We search 11 crystals of space group P3m1 for a minimum optical phonon frequency of 29 cm⁻¹, within 4 cm⁻¹, running PET-OMat-S in UPET on a single candidate at each step. From earlier calculations, the bulk modulus of every candidate is already known:

| candidate | bulk modulus (GPa) |
|---|---|
| NiPd2WSi2 | 181.05 |
| MnCrSeS | 50.32 |
| TaNbMo2C2 | 241.34 |
| Mg2Cd4Te3S3 | 41.51 |
| MgHgS2 | 52.86 |
| Zn5HgTeSe5 | 49.42 |
| Mn2SeS | 51.63 |
| Ga2InBiAs2 | 41.53 |
| ZrNb2CN2 | 260.72 |
| Ta2W4CN5 | 353.59 |
| ZrHfTiN3 | 243.42 |

Among crystals of space group P3m1, a higher bulk modulus mostly goes with a higher minimum optical phonon frequency, according to earlier results. The search uses this to choose among the candidates. First, we calculate TaNbMo2C2 and obtain 62 cm⁻¹. The result lies above the target. We move to a lower bulk modulus and take NiPd2WSi2 (181.05 GPa), which yields 94 cm⁻¹. Contrary to the rule of thumb, NiPd2WSi2 lands further from the target, which shows that the bulk modulus is not the only factor. We continue. To bring the result down toward the target, we choose a lower bulk modulus: Ga2InBiAs2 with 41.53 GPa, giving 29 cm⁻¹. That identifies the crystal in question, which ends the search after three runs.